We look for the strain along [010] under uniaxial stress at which Ti2PdPtSi4 (Pm) has a transverse strain of 0.979 %, within 0.090 %. All runs use PBE in Quantum ESPRESSO 7.5. At present, runs can be done only at -2, -1, +1 and +2 %.

We start at -1 % and obtain 0.468 %. The value so far is too low. Since a crystal that is stretched in one direction usually shrinks across it, the next run used -2 %, which gave 1.000 %. The result meets the target of 0.979 % within tolerance, and the search is complete. Exactly 0.979 % would follow at about -1.96 %, interpolating between the runs.